Maximum zone-centre phonon frequency without LO shift among crystals that contain lithium

Which of 11 crystals that contain lithium has a maximum zone-centre phonon frequency without LO shift of 238 cm⁻¹, within 20 cm⁻¹? The maximum zone-centre phonon frequency without LO shift is calculated with MACE-MPA-0 in MACE, one candidate at a time. For each candidate, the volume per atom is known from earlier calculations:

```
candidate   structure  volume per atom (Å³)
Li2VF6          P-31m                  10.9
Li2Ag             R3m                  17.8
CaLiIn2         F-43m                  24.0
LiSnP          P4/nmm                  22.6
Na2Li2SeO         R3m                  17.4
Li4SiGeS6          Cm                  20.4
Li6HS2I            C2                  18.4
Li4Mg2SiSn       Cmm2                  17.6
LiRePb2O6       Fm-3m                  12.9
KLiTaNbO6          C2                  14.6
Li2AgSb          Cmcm                  20.6
```

Within crystals that contain lithium, earlier results link a larger volume per atom to a lower maximum zone-centre phonon frequency without LO shift in most cases. Candidates are chosen with this in mind.

For LiSnP, the first candidate, the maximum zone-centre phonon frequency without LO shift comes out at 329 cm⁻¹. To bring the value down, CaLiIn2 is chosen for its larger volume per atom of 24.0 Å³. It yields 245 cm⁻¹. This is the crystal the search was looking for.